# Screening films that contain oxygen for a wanted band gap

We are looking among 12 films that contain oxygen for one with a band gap of 5.11 eV, to within 0.20 eV. Each candidate is calculated separately with PBE in CP2K.

Before starting, it helps to have the mean nearest-neighbour distance of each candidate at hand. These values come from earlier calculations:

```
candidate	crystal structure	film	mean nearest-neighbour distance (Å)
La2BiO2(100)	I4/mmm	6.1 Å	2.4861
CaTa2O6(100)	P4_2/mnm	4.9 Å	1.9075
CdO(110)	–	8 Å, Cd at the surface	2.3193
SiGeO4(010)	Cmmm	9.2 Å	1.8175
ZrSiO4(001)	I4_1/a	10.6 Å	1.7459
La2O3(0001)	P-3m1	12.1 Å	2.4475
IrO2(100)	rutile	11.4 Å	1.9671
SiO2(100)	P4_12_12	5.0 Å	1.6385
TiO2(100)	P4_2/mnm	13.8 Å	1.8736
Zr3Se2O4(100)	–	7 Å, Se at the surface	2.1831
Hf3Sn3Se2O10(010)	–	10 Å, Se at the surface	2.1089
ZnO(110)	zinc blende	6.5 Å	1.9306
```

Among films that contain oxygen, a larger mean nearest-neighbour distance mostly goes with a smaller band gap, according to earlier results. This tells us where to look first.

1. The first candidate is TiO2(100). Its band gap comes out as 2.17 eV.
2. Below target, so we go to ZrSiO4(001), whose mean nearest-neighbour distance is smaller at 1.7459 Å. Result: 3.95 eV.
3. A straight line through the last two results puts the target at a mean nearest-neighbour distance of about 1.6627 Å. Of the candidates left, SiO2(100) comes nearest (1.6385 Å), and it gives 6.58 eV.

End of search, three runs in total. To reach 5.11 eV, the crystal would need a mean nearest-neighbour distance between 1.6385 Å and 1.7459 Å, as both the results and the search rule indicate. None of the remaining untried candidates lies there. The closest value we obtained was 3.95 eV, for ZrSiO4(001).